A bulk modulus of 145.6 GPa, within 4.0 GPa, is to be found among 12 crystals that contain magnesium. Calculations with SevenNet-0 in SevenNet 0.13.0 are carried out for one candidate at a time. Values of the formation energy are available from earlier calculations for all candidates and are summarised in the following table.

| candidate | structure | formation energy (eV/atom) |
|---|---|---|
| Rb3NaMg4F12 | Im-3m | -3.211 |
| MgZn4CdO6 | Cm | -1.585 |
| MgIn2Cd2SiO8 | Cm | -1.794 |
| Mg3TeS2 | P3m1 | -1.193 |
| MgCoAu | Amm2 | -0.101 |
| Mg2Cu3O5 | Imm2 | -1.296 |
| Mg3HgO4 | P2/m | -1.989 |
| Mg2SiSnP4 | I-4 | -0.379 |
| MgHfCdGeO6 | R3 | -2.311 |
| Mg2ZnCd3S6 | P2/m | -0.781 |
| MgSn3 | Cmmm | -0.030 |
| Mg2CuAgAs2 | P-4m2 | -0.298 |

Among crystals that contain magnesium, earlier results indicate that the bulk modulus is mostly lower where the formation energy is higher. The candidates are selected with this in mind.

The search begins with Mg2SiSnP4, and its bulk modulus is found to be 64.5 GPa. To raise the result, a crystal with a lower formation energy is required, and MgHfCdGeO6, with -2.311 eV/atom, is selected. It gives 169.5 GPa. If the last two results are joined by a straight line, the target corresponds to a formation energy of about -1.871 eV/atom. Among the remaining crystals, MgIn2Cd2SiO8, at -1.794 eV/atom, lies nearest. It yields 125.4 GPa. From a straight line through the two most recent results, a formation energy of about -2.031 eV/atom is expected to meet the target. The next candidate is Mg3HgO4, whose formation energy of -1.989 eV/atom comes closest, and the result is 146.3 GPa. After four runs, Mg3HgO4 is found to meet the target, with 146.3 GPa.